# Finding the pressure at which Lu2Si2O7 (C2/m) reaches a given density

In this exercise, the pressure is varied until the density of Lu2Si2O7 (C2/m) equals 6.70 g/cm³ within 0.03 g/cm³. The values are calculated with r2SCAN+rVV10 using the unnamed code. Runs may be carried out at 0, 4, 8, 12 and 16 GPa, and at no other settings.

The calculation at 0 GPa, our starting point, gives 6.29 g/cm³. As the value found so far is too low and pressure raises the density, the search continues with 4 GPa. The result at this setting is 6.45 g/cm³. A straight line through the last two runs reaches the target at about 10.2 GPa. The nearest available setting is 12 GPa, which gives 6.77 g/cm³. The runs at 4 GPa and 12 GPa bracket the target. A calculation at 8 GPa, between these two, gives 6.60 g/cm³. The search ends without a suitable setting. The results for 8 GPa and 12 GPa, which are adjacent settings, lie on either side of 6.70 g/cm³, yet neither is within the tolerance. Of the two, 12 GPa comes closest, giving 6.77 g/cm³. Interpolating linearly between them, one would reach the target at about 10.4 GPa.